## Which pressure gives Co3Ni3Cu2 (R-3m) the lattice parameter c we want?

The task is to find the pressure at which Co3Ni3Cu2 (R-3m) has a lattice parameter c of 19.0408 Å, within 0.0500 Å. I use PBE in VASP 6.6.1 for the calculations. Keep in mind that the calculations cover just 0, 5, 10 and 20 GPa. Values in between were not computed.

Starting at 0 GPa, I obtain 19.5211 Å.

With the value too high, I look at what we know: pressure usually shortens the lattice parameters. This points me to 10 GPa, and that run gives 19.1940 Å.

The direction is right but the step was not large enough. I continue to 20 GPa and obtain 18.9332 Å.

The target of 19.0408 Å falls between the results of the neighbouring settings 10 GPa and 20 GPa, and neither lies within the tolerance. So I end without a match and note 20 GPa as the closest, with 18.9332 Å. Drawing a straight line between the two results, I estimate about 15.9 GPa.